Searching crystals of space group P-6m2 for a chosen elastic constant C33

This search goes through 14 crystals of space group P-6m2 to find an elastic constant C33 of 433.43 GPa, within 20.00 GPa. One candidate is calculated at a time, using SevenNet-l3i5+D3(BJ) in SevenNet. The table below gives the formation energy of every candidate, taken from earlier calculations.

| candidate | formation energy (eV/atom) |
|---|---|
| GaInTe2 | −0.2868 |
| YBe2N2Cl | −1.0924 |
| KCdHCO3 | −1.2234 |
| WSnS4 | −0.5333 |
| Sc2AlBiO6 | −2.6053 |
| GaInCu2O4 | −1.2012 |
| AlGaIn2O6 | −2.0730 |
| MoTeSe | −0.4754 |
| GaInS2 | −0.6423 |
| ScBe2N2Cl | −1.2629 |
| Sc2AlInO6 | −2.8786 |
| Ga2InCuO4 | −1.3935 |
| In2SeS | −0.5436 |
| YAlN2 | −1.1386 |

Earlier results for crystals of space group P-6m2 show that those with a higher formation energy mostly have a lower elastic constant C33. This guides the choice of the next candidate.

The first candidate is ScBe2N2Cl. Its elastic constant C33 comes out as 470.50 GPa.

That is too high, so the next candidate has a higher formation energy: YBe2N2Cl, with −1.0924 eV/atom. It gives 425.76 GPa.

This crystal is the one that was looked for, and the search ends after two runs.